This search concerns Zr3Hf4C3N4 (I4mm). We want its uniaxial stress to come to 6.08 GPa, within 0.70 GPa, by choosing the strain along [100] under uniaxial stress. Each setting is calculated with PET-MAD-S 1.6 in UPET. Settings in between cannot be run. The allowed settings are -2, -1, +1 and +2 %.

We start at -2 %. The result is -6.95 GPa. The last result was too low. The next step follows from the fact that more stretching needs more tensile stress. We therefore try -1 %. The run gives -3.45 GPa. A straight line through the last two runs reaches the target at about +1.7 %. The nearest available setting is +2 %. It gives 6.43 GPa. This value is close enough to the target. No further runs are needed.